Which of 11 tellurium vacancies has a defect formation energy of 2.4 eV, within 0.1 eV? Defect formation energy is calculated one candidate at a time with r2SCAN+D3(BJ) in VASP.

From earlier calculations, the candidates have the following maximum shifts of a host atom.

```
candidate	crystal structure	defect	max. shift of a host atom (Å)
Sb6Te8Se	Cm	Te vacancy (site 4 of 5), cell of 29 atoms	0.30
W2TeSe2S	P3m1	Te vacancy, cell of 23 atoms	0.16
W2TeSeS2	P3m1	Te vacancy, cell of 23 atoms	0.13
Mo2TeSeS2	P3m1	Te vacancy, cell of 23 atoms	0.08
Mo4Te3SeS4	Pm	Te vacancy (site 3 of 3), cell of 23 atoms	0.07
Sb4Te5Se	C2/m	Te vacancy (site 1 of 3), cell of 29 atoms	0.44
Mo4Te2Se3S3	Pm	Te vacancy (site 1 of 2), cell of 23 atoms	0.10
PtTeSe	P3m1	Te vacancy, cell of 26 atoms	0.12
Sb2Te2Se	Cm	Te vacancy (site 1 of 4), cell of 29 atoms	0.62
BiSb5Te9	P3m1	Te vacancy (site 1 of 9), cell of 44 atoms	0.19
Al2Te3	R3	Te vacancy (site 3 of 4), cell of 29 atoms	0.33
```

The choice is guided by earlier results for tellurium vacancies: where the maximum shift of a host atom is larger, the defect formation energy is mostly lower.

1. The first candidate, the Te vacancy in W2TeSe2S, gives 1.9 eV.
2. That is too low, so the next candidate has a smaller maximum shift of a host atom: the Te vacancy in Mo2TeSeS2, with 0.08 Å. It gives 1.9 eV.
3. The result is too low, so the Te vacancy in Mo4Te3SeS4 follows, its maximum shift of a host atom smaller at 0.07 Å. Result 2.4 eV.

It is within tolerance, so this is the crystal sought.